One by one, 15 crystals of space group Cm can be calculated with LDA in GPAW. The question is which of them has a band gap of 0.648 eV, within 0.100 eV. These calculations start from structures that had already been relaxed with PBEsol.

What is known in advance is the mean atomic mass of each candidate, given in the following table.

```
candidate      mean atomic mass (u)
AlSb                           74.4
Sn4Se3S5                       72.7
Al2In3N5                       46.8
AlGa3AsP3                      50.5
ScGa4InN6                      43.6
W2MoSi5Ge                      75.2
Ge2BiSbTe5                    123.8
Y3Sc2GaN6                      42.5
ScAl4InN6                      29.3
Ga3InAsP3                      61.5
Ba2SrTi3O9                     43.3
Ge2BiSbTe2Se3                 107.6
GaAl3N4                        25.8
Ga4SbP3                        61.7
AlGa2P3                        43.2
```

Earlier results for crystals of space group Cm show that those with a higher mean atomic mass mostly have a smaller band gap. This guides the choice of the next candidate.

Calculated first, Ba2SrTi3O9 yields a band gap of 2.046 eV. The result lies above the target. We move to a crystal with a higher mean atomic mass, W2MoSi5Ge (75.2 u), and get 0.000 eV. A linear estimate from the last two results points to a mean atomic mass near 65.1 u. The closest remaining candidate is Ga4SbP3, with 61.7 u, and its result is 0.235 eV. Since the result is too low, the search turns to Al2In3N5, whose mean atomic mass is lower at 46.8 u. Its result is 0.739 eV. This is the crystal the search was looking for, found after four runs.